Which share of Te replaced by P gives LaTe (rock salt) a heat capacity at 300 K of 25.08 J/(K·mol of atoms), within 0.08 J/(K·mol of atoms)? We find out by calculation with PBEsol in VASP. Only the settings 0, 25, 50, 75 and 100 % are open to us.

First run: at 100 %, the result is 23.77 J/(K·mol of atoms). The first run used an extreme setting. Its value is too low. Only settings on one side remain. The next run uses 75 %. It gives 24.33 J/(K·mol of atoms).

A linear estimate from the last two runs points to about 42 %. The closest setting we can use is 50 %. The result there is 24.72 J/(K·mol of atoms). Fitting a straight line to the last two runs gives about 27 %. So the next run is at 25 %. It gives 25.11 J/(K·mol of atoms). This meets the target within the tolerance. The search took four runs.